Screening crystals that contain nickel for a target longitudinal speed of sound

The search covers 11 crystals that contain nickel, with the goal of a longitudinal speed of sound of 6.102 km/s within 0.030 km/s. One candidate at a time is calculated with MEAM, run in LAMMPS 22 Jul 2025. The table below gives the volume per atom of each candidate, taken from earlier calculations.

```
candidate	structure	volume per atom (Å³)
Mn3Co2Ni7	Pmmm	11.275
CoNi2	C2/m	10.986
Fe2CoNi	P2/m	11.431
Ni5Pd2	C2/m	12.225
FeCo7Ni8	Fmmm	11.079
FeCoNi6	Pmm2	11.142
Ni3Pd	Cu3Au type	12.104
CoNi4	I4/m	10.977
Mn2FeCo2Ni7	Pm	11.265
Ni4Pt3	C2/m	12.825
MnCo3Ni	R3m	11.247
```

In earlier results for crystals that contain nickel, candidates with a larger volume per atom have mostly had a lower longitudinal speed of sound. This is used here to narrow the choice.

The first calculation, for MnCo3Ni, yields a longitudinal speed of sound of 5.796 km/s.

To raise the value toward the target, we move to a smaller volume per atom with CoNi2, whose volume per atom is 10.986 Å³. Its result is 6.102 km/s.

This crystal is therefore the one that was looked for, and the search ends here.